**Searching crystals that contain aluminium for a target volume per atom**

This search goes through 14 crystals that contain aluminium looking for a volume per atom of 6.324 Å³ within 0.600 Å³. The volume per atom of each candidate comes from a separate PBE calculation in VASP 6.6.1. Each candidate's mean atomic mass is available from the outset and is listed below.

| candidate | structure | mean atomic mass (u) |
|---|---|---|
| Al4Ni15Sb | P4/mmm | 55.50 |
| Hf3Mn2AlC5 | P6_3/mmc | 66.58 |
| Al2Ga5N7 | R-3m | 35.76 |
| Li2Al2TeSe3 | C2 | 54.04 |
| Al6Co2RhIr3 | P-3m1 | 79.94 |
| La3Ti2AlO9 | P-3m1 | 45.56 |
| Al3As2N | I-4m2 | 40.80 |
| ScAl2Ga2N5 | C2/m | 30.84 |
| NdHo2Al11Ni | Imm2 | 55.31 |
| Al3Co | P4/mmm | 34.97 |
| NaAlSi2N4 | I-4 | 20.27 |
| Mn2AlIn3Co2 | Fmmm | 74.90 |
| AlB5N6 | R3 | 13.76 |
| AlGa2SbP2 | I-4m2 | 58.36 |

Among crystals that contain aluminium, a higher mean atomic mass has mostly gone with a larger volume per atom in earlier results, and the search uses this to choose candidates. First up is NaAlSi2N4. The calculation gives a volume per atom of 10.606 Å³. That is too high, so we move to a crystal with a lower mean atomic mass: AlB5N6, at 13.76 u. It gives 6.683 Å³. AlB5N6 comes out at 6.683 Å³, close enough to 6.324 Å³. That completes the search in two runs.